The task was to find which of 11 films that contain sulfur has an electron affinity of 1.6 eV, within 0.1 eV. The electron affinity was calculated for one candidate at a time with HSE06@PBE in GPAW. Before these calculations, all structures were relaxed with r2SCAN. Values of band gap for all candidates, taken from previous calculations, were as follows.

```
candidate       crystal structure    film  band gap (eV)
MgZnSeS(11-20)               P3m1   6.0 Å           3.68
Ag2S(010)                    Cmcm  10.4 Å           2.51
Cd2HgTe2S(010)               Imm2   8.9 Å           1.44
CdPbSeS(10-10)             P6_3mc   3.6 Å           2.09
SrSO3(010)                 P2_1/m   5.3 Å           5.45
PbS(110)                rock salt  12.5 Å           1.70
MgPbSeS(11-20)              P-6m2   3.9 Å           2.75
Mg3Se2S(10-10)              P-3m1   9.8 Å           1.62
Zn3TeSeS(100)                Imm2   4.0 Å           2.82
CaSO4(100)                   Cmcm   3.5 Å           6.83
BaCSNCl(010)               P2_1/m   4.6 Å           5.36
```

Previous results for films that contain sulfur had shown that a larger band gap was mostly accompanied by a smaller electron affinity, and the next pick was based on this.

MgZnSeS(11-20) was calculated first. Its electron affinity came out at 3.1 eV. To bring the value down, a larger band gap was needed. CaSO4(100), at 6.83 eV, was calculated and returned 1.6 eV. This crystal matched the requirement, and the search ended after two runs.